Question: which pressure brings the volume per atom of CeO2 (fluorite) to 13.30 Å³, within 0.02 Å³? Method: rev-vdW-DF2 in CP2K 2026.2. The settings that can be computed are 0, 2, 4 and 6 GPa.

The first calculation is done at 0 GPa. It gives 13.59 Å³. So far the result is too high. Since pressure lowers the volume per atom, the search moves to 2 GPa. The value there is 13.44 Å³. A linear estimate from the last two runs puts the target near 3.9 GPa. The run is made at 4 GPa, the closest available setting. The result is 13.29 Å³. This is within the tolerance of the target. The search ends.